### Finding the strain along [001] under uniaxial stress that gives SiGeO4 (I4_1md) a wanted minimum direct gap

The question is which strain along [001] under uniaxial stress gives SiGeO4 (I4_1md) a minimum direct gap of 4.146 eV, allowing a deviation of 0.020 eV. I answer it with the unnamed code, at the r2SCAN level. Only the settings -2, -1, 0, +1 and +2 % are open to calculation.

At 0 % the result is 4.017 eV. That is too low, and one run does not show which way to go, so I make a second run at −2 %. It gives 4.262 eV. A linear estimate from the last two runs puts the target near −1.1 %. I run at −1 %, the closest available setting, and get 4.138 eV. This is within the tolerance, so I stop here.